At which strain along [100] under uniaxial stress does the volume per atom of Ba2ZrSnO6 (P4/mmm) come to 14.52 Å³, within 0.01 Å³? This question is answered here with rSCAN calculations in VASP. Only the settings -0.5, 0, +0.5 and +1 % were available for the runs.

I started with a run at 0 %, which gives 14.43 Å³. Physics gives a clear hint here: stretching a crystal usually gives it more volume. With the value too low, the next setting to try was +0.5 %, and it produced 14.47 Å³. According to a straight line through the last two points, the target lies at about +1.12 %. The nearest setting that can be used is +1 %, which gives 14.52 Å³. The run at +1 % gives 14.52 Å³, which meets the target of 14.52 Å³, so the search ends after three runs.